Which of 14 films that contain molybdenum has a work function of 4.95 eV, within 0.03 eV? Calculations with LDA in VASP, one candidate at a time, can find out.

Each candidate's mean nearest-neighbour distance has been calculated before, and the values are listed below.

| candidate | crystal structure | film | mean nearest-neighbour distance (Å) |
|---|---|---|---|
| TaWMo(100) | Fmm2 | 4.7 Å | 2.52 |
| WMo2Si6(001) | C222 | 19.6 Å | 2.51 |
| Mo3P2C(10-10) | – | 8 Å, C at the surface | 2.27 |
| W2MoSi6(001) | C222 | 19.7 Å | 2.51 |
| WMoN2(100) | Pnnm | 9.8 Å | 2.10 |
| NbWMo(010) | Fmm2 | 6.7 Å | 2.70 |
| Li3AlMo2O6(100) | C2/m | 4.5 Å | 1.88 |
| MoSiAs(001) | – | 8 Å, As at the surface | 2.60 |
| WMoSi4(100) | C2/m | 7.8 Å | 2.52 |
| ZrMoCN(11-20) | P3m1 | 6.0 Å | 2.06 |
| AgPtMo2(001) | – | 10 Å, Ag at the surface | 2.69 |
| TiTaNbMo3(010) | Cmm2 | 4.5 Å | 2.56 |
| W3Mo3Ge4P2(10-10) | – | 8 Å, P at the surface | 2.47 |
| MoSiGe(110) | I4mm | 4.6 Å | 2.50 |

For films that contain molybdenum, earlier calculations suggest that the work function is mostly larger when the mean nearest-neighbour distance is larger. The choice of candidates follows that trend.

To begin, WMoN2(100) is calculated. Its work function is 4.81 eV.

Below the target, then. Next in line is Mo3P2C(10-10), chosen for its larger mean nearest-neighbour distance of 2.27 Å, and it gives 4.55 eV.

Here Mo3P2C(10-10) goes the wrong way, which shows that mean nearest-neighbour distance is not the whole story. The search continues. To bring the value up, a crystal with a larger mean nearest-neighbour distance is chosen: TiTaNbMo3(010), at 2.56 Å. It gives 4.78 eV.

Since the value is below the target, AgPtMo2(001) follows, its mean nearest-neighbour distance of 2.69 Å being larger. It returns 5.22 eV.

The last two points suggest, along a straight line, a mean nearest-neighbour distance near 2.61 Å. Among those left, MoSiAs(001) is closest at 2.60 Å, and its result is 4.93 eV.

This crystal fits, and the search ends here.